The aim is to find, among 13 crystals that contain aluminium, a crystal with a Young's modulus of 62.8 GPa, allowing 6.0 GPa. Calculations with MACE-MPA-0 in MACE 0.3.16 are done for one candidate after another.

Each candidate's formation energy is known from earlier calculations. These values are shown below.

| candidate | structure | formation energy (eV/atom) |
|---|---|---|
| AlB3P4 | P-43m | −0.2251 |
| AlNi2AgTe4 | I-42m | −0.1810 |
| Al5Sb2P3 | C2 | −0.4061 |
| TiAlCu2 | P4/mmm | −0.2093 |
| LaScAlGaO6 | R3 | −3.0762 |
| AlN | rock salt | −1.2897 |
| TiAlIr4 | F-43m | −0.2063 |
| Al5NiCu4 | Cm | −0.3088 |
| Al2SbAs | F-43m | −0.2925 |
| GaAlSb2 | Ima2 | −0.1683 |
| AlFe3N4 | R3m | −0.2902 |
| GaAlSb2 | Pmn2_1 | −0.1680 |
| Al5InAs5P | Cm | −0.4463 |

The choice of candidates is guided by earlier results for crystals that contain aluminium, in which a higher formation energy usually came with a lower Young's modulus.

A first calculation on LaScAlGaO6 yields 217.7 GPa. This is too high, so a crystal with a higher formation energy is chosen next: AlN, with a formation energy of −1.2897 eV/atom. It gives 514.0 GPa. For AlN, the value moved the wrong way despite its formation energy, which shows that other factors play a part. The search goes on. Being above the target, this result leads us to GaAlSb2 (Ima2), which has a higher formation energy of −0.1683 eV/atom. The calculation returns 66.2 GPa. The search thus ends with this crystal, which matches the target of 62.8 GPa within the tolerance. In total it took three runs.